# Which of the films that contain germanium comes closest to the wanted ionisation energy

This search runs through 12 films that contain germanium to find an ionisation energy of 5.22 eV, allowing 0.10 eV. Calculations with PBE in VASP are done for one crystal at a time.

Earlier calculations provide the following mean nearest-neighbour distance for the candidates.

```
candidate         crystal structure   film  mean nearest-neighbour distance (Å)
GeSnO4(010)                  P2_1/c  9.9 Å                               1.8961
Si4GeC(010)                      Cm  5.4 Å                               2.0547
HfGeO4(100)                   I-4m2  7.7 Å                               1.8785
MgGeP2(110)                   I-42d  6.2 Å                               2.3508
ZrGeTe4(110)                 Cmc2_1  7.7 Å                               2.7367
Ge3N4(0001)                  P6_3/m  4.7 Å                               1.8004
ZnGeN2(11-20)                   R3m  4.8 Å                               1.8415
Ge2Sn2Te3Se(010)                 Cm  6.5 Å                               2.7286
SiGeO4(100)                      C2  4.2 Å                               1.6650
TiGe2O6(001)                     C2  5.9 Å                               1.7146
Si3GeO8(100)                   Cmmm  9.1 Å                               1.7609
ZnGeP2(110)                   I-42d  5.8 Å                               2.3157
```

For films that contain germanium, earlier results indicate that the ionisation energy is mostly lower where the mean nearest-neighbour distance is larger. This serves as a guide.

The calculation for HfGeO4(100), the first candidate, yields 6.66 eV. Since the value is too high, the search moves to a larger mean nearest-neighbour distance. ZnGeP2(110), with 2.3157 Å, gives 5.41 eV. A straight line through the last two results puts the target at a mean nearest-neighbour distance of about 2.3822 Å. Of the remaining candidates, MgGeP2(110) is nearest, with 2.3508 Å. It gives 5.29 eV. The search is complete. This crystal is the one that was looked for.